In this example we have 10 crystals of space group Ima2 and want to find one whose minimum optical phonon frequency is 77.8 cm⁻¹, within 2.0 cm⁻¹. The minimum optical phonon frequency is calculated for one candidate at a time, using PET-OMAD-S in UPET.

For each candidate we also know the bulk modulus from previous calculations. These values are collected in the following table.

```
candidate  bulk modulus (GPa)
ZrHfGa                 106.02
HfSnN2                  83.94
TiSnN2                  95.59
ZrWC                   245.74
HfWSi                  187.60
ZrHfIn                 103.32
HfMoSi                 170.15
ZrSnN2                  75.69
ZrWGe                  177.50
RhPbBi                  91.85
```

For crystals of space group Ima2, earlier results suggest that a higher bulk modulus usually goes together with a higher minimum optical phonon frequency. This gives us a useful hint about which candidate to try next.

1. A first calculation for ZrWGe gives 86.0 cm⁻¹.
2. The result is too high. Following our rule, we turn to HfMoSi, which has a lower bulk modulus of 170.15 GPa, and obtain 108.9 cm⁻¹.
3. For HfMoSi the rule of thumb fails, since the value moved away from the target. We keep in mind that the bulk modulus is not all that counts and continue. To bring the value down toward the target, we pick a crystal with a lower bulk modulus, namely ZrHfIn with 103.32 GPa. It yields 55.3 cm⁻¹.
4. That falls short of the target, so we move to a higher bulk modulus and calculate ZrHfGa (106.02 GPa). The result is 78.8 cm⁻¹.

This result, 78.8 cm⁻¹ for ZrHfGa, is close enough to 77.8 cm⁻¹, so the search is complete after four runs.